Matching a target minimum direct gap among crystals of three elements

The question was which of 11 crystals of three elements had a minimum direct gap of 2.68 eV, within 0.10 eV. The minimum direct gap was calculated for one candidate at a time with evGW0@r2SCAN in VASP 6.6.1. The crystal structures had been relaxed with r2SCAN+D3(BJ) before these calculations.

The candidates are listed below with their known mean atomic mass.

| candidate | structure | mean atomic mass (u) |
|---|---|---|
| Ga2TeSe | P-3m1 | 86.5 |
| H10C15O2 | P-1 | 8.2 |
| Sn4TeS7 | P3m1 | 68.9 |
| Al2TeSe | P3m1 | 65.1 |
| In2TeSe | P3m1 | 109.1 |
| Ga2TeSe | P3m1 | 86.5 |
| AlIn7Se8 | Cm | 91.4 |
| ZrHf4S10 | C2/m | 75.1 |
| In2TeSe | P-3m1 | 109.1 |
| AlIn7S8 | Cm | 68.0 |
| InPS4 | I222 | 45.7 |

In earlier results for crystals of three elements, those with a higher mean atomic mass tended to have a smaller minimum direct gap. Candidates were chosen with this in mind. For the first candidate, AlIn7S8, the result was 2.14 eV. Too low. The search moved to a lower mean atomic mass and chose InPS4, at 45.7 u, which gave 4.12 eV. Drawing a straight line through the previous two results pointed to a mean atomic mass of about 61.9 u. Among those left, Al2TeSe (65.1 u) was closest. Its result was 2.68 eV. This was the crystal sought, and the search ended after three runs.